One candidate at a time, the change in volume per atom of 11 point defects in crystals that contain oxygen is calculated with LDA in CP2K until one lies within 0.3 % of -1.8 %. Each candidate's distance to the site's neighbours, known from earlier calculations, appears in the following table.

| candidate | crystal structure | defect | mean distance to neighbours (Å) |
|---|---|---|---|
| TiO2 | P4_2/mnm | Al-doped, +1.2% biaxial strain in the (001) plane, cell of 24 atoms | 1.932 |
| CdO | zinc blende | Ga-doped, cell of 32 atoms | 1.872 |
| ZnO | zinc blende | 12.5% Pb | 2.222 |
| GeSn3O8 | P2 | Ti-doped, cell of 24 atoms | 1.949 |
| MgZn2CdO4 | Pm | 25% In | 2.084 |
| MgZn3O4 | P3m1 | La-doped, cell of 32 atoms | 2.226 |
| ZnGa2O4 | spinel | Co-doped, cell of 28 atoms | 1.909 |
| Ti2O | CdI2 type | S-doped, cell of 27 atoms | 2.228 |
| PbO2 | rutile | 6.25% C | 2.200 |
| MgZnO2 | Cm | La-doped, cell of 24 atoms | 2.249 |
| Mg6ZnCdO8 | P2/m | 6.25% F | 2.236 |

The choice draws on earlier results for point defects in crystals that contain oxygen: those with a larger distance to the site's neighbours mostly show a larger change in volume per atom.

1. The first candidate is Co-doped ZnGa2O4, with a change in volume per atom of -1.4 %.
2. Too high. Next comes Ga-doped CdO, whose distance to the site's neighbours is smaller, at 1.872 Å, and its result is -2.0 %.

That value lies close enough to -1.8 %, and this crystal ends the search after two runs.